The question was which of 10 crystals of space group Pm had a density of 8.505 g/cm³, within 0.200 g/cm³. We calculated the density one candidate at a time, with MACE-MPA-0 in MACE. The mean atomic mass of every candidate was already known and was listed as follows.

```
candidate      mean atomic mass (u)
AlIn5SbAs5                     91.5
CoPtRu2Si4                     71.1
Al2GaInP4                      45.3
Ni2PdPtSi3Ge                   72.0
Li4Cd2GeSnS8                   43.8
WMoSbAsP2                      89.7
LaLu4Y3O12                     64.9
NiPd3Pt2Si2Ge                  99.7
TiNi2PdGe4                     70.3
TiWO5                          44.5
```

We relied on a trend from earlier results for crystals of space group Pm: a higher mean atomic mass mostly came with a higher density. Our first calculation was for NiPd3Pt2Si2Ge and gave a density of 11.545 g/cm³. That was too high, so the next crystal had a lower mean atomic mass. It was Ni2PdPtSi3Ge, with 72.0 u, and it gave 8.602 g/cm³. That matched the target of 8.505 g/cm³, and the search ended after two runs.